Here, 11 oxygen-doped crystals are candidates, and the task is to find one whose change in volume per atom is 1.99 %, within 0.09 %. Change in volume per atom is calculated for each in turn with PBE in Quantum ESPRESSO. Each candidate's distance to the site's neighbours, known from earlier calculations, is given in the following table.

\begin{tabular}{lrrr}
\hline
candidate & crystal structure & defect & mean distance to neighbours (Å) \\
\hline
BaGa2H2 & P-3m1 & O-doped, cell of 30 atoms & 1.9360 \\
YSc4N5 & R-3m & O-doped, cell of 30 atoms & 2.3262 \\
Mg2SiGeN4 & Pc & O-doped, cell of 32 atoms & 2.0418 \\
NbMoN2 & P6\_3/mmc & O-doped, cell of 32 atoms & 2.2500 \\
HfCrCN & Cm & O-doped, cell of 32 atoms & 2.2996 \\
Hf3TiN4 & I4/mmm & O-doped, cell of 32 atoms & 2.3509 \\
Ge3N4 & I-43d & O-doped, cell of 28 atoms & 1.9552 \\
TaNbC2 & P-6m2 & O-doped, cell of 32 atoms & 2.3857 \\
Ga3AlN4 & Pm & O-doped, cell of 32 atoms & 2.0399 \\
Sc3InN4 & P4/mmm & O-doped, cell of 32 atoms & 2.3072 \\
Si2GeN4 & Pm & O-doped, cell of 28 atoms & 1.8860 \\
\hline
\end{tabular}

The choice is guided by earlier results for oxygen-doped crystals: those with a larger distance to the site's neighbours mostly have a smaller change in volume per atom.

O-doped Mg2SiGeN4 is the first candidate. Its change in volume per atom is 1.36 %.

Since the result is too low, O-doped BaGa2H2 is chosen for its smaller distance to the site's neighbours (1.9360 Å). It gives 3.12 %.

Using a straight line through the last two results, the target distance to the site's neighbours is about 2.0039 Å. Among the remaining candidates O-doped Ga3AlN4 is closest, at 2.0399 Å, and yields 1.46 %.

Drawing a straight line through the last two results points to a distance to the site's neighbours of about 2.0067 Å. O-doped Ge3N4, with 1.9552 Å, is nearest among those left and gives 2.02 %.

Here the result falls within the tolerance, identifying this crystal as the one looked for.